**Matching a specified lattice parameter a among crystals of space group I2_12_12_1 that contain antimony**

This search determines which of 9 crystals of space group I2_12_12_1 that contain antimony reaches a lattice parameter a of 6.0787 Å within 0.0400 Å. The lattice parameter a is obtained with PBEsol in VASP 6.6.1, for one candidate per run.

Candidates and their known mean atomic mass:

```
candidate  mean atomic mass (u)
GaSbAsN                   70.10
CdSiSbAs                  84.29
AlGaSbAs                  73.35
SbNO                      50.59
ZnSiSbP                   61.55
AlBSbP                    47.63
ZnPbSbAs                 117.32
CdSnBiSb                 140.47
ZnSiSbAs                  72.54
```

For crystals of space group I2_12_12_1 that contain antimony, earlier results indicate that mean atomic mass and lattice parameter a mostly rise together: a higher mean atomic mass goes with a larger lattice parameter a. This relation is used to select candidates.

The search begins with ZnSiSbAs, which gives 5.7906 Å. To raise the result, CdSiSbAs is chosen, whose mean atomic mass is higher (84.29 u). Its value is 6.0318 Å. Below target. Selecting a higher mean atomic mass: ZnPbSbAs, mean atomic mass 117.32 u, result 6.1230 Å. The search ends here without a candidate. According to the rule that guided it and the values computed so far, the wanted crystal would have a mean atomic mass from 84.29 u to 117.32 u, and none of the candidates not yet computed lies in that interval. Of the crystals computed, ZnPbSbAs came closest, at 6.1230 Å.